The task here is to find the share of Ge replaced by Si at which Ge3C (P-4m2) has a density of 3.27 g/cm³, allowing 0.10 g/cm³ either way. The calculations use PBEsol in GPAW. The settings at which I am able to carry out runs are 0, 33.3, 66.7, 83.3 and 100 %.

I begin at 100 %, which gives 2.74 g/cm³. The first run sat at one end of the available settings and fell short. That leaves me settings on one side only. The next is 66.7 %, and it gives 3.89 g/cm³. From the last two runs, a straight line suggests about 85 %. I take 83.3 %, the nearest available setting, which gives 3.32 g/cm³. That meets the tolerance, and the search is complete.

I collect every run described above in the following table, in the order in which they were made.

```json
[
  {"share replaced (%)": 100, "density (g/cm³)": 2.74},
  {"share replaced (%)": 66.7, "density (g/cm³)": 3.89},
  {"share replaced (%)": 83.3, "density (g/cm³)": 3.32}
]
```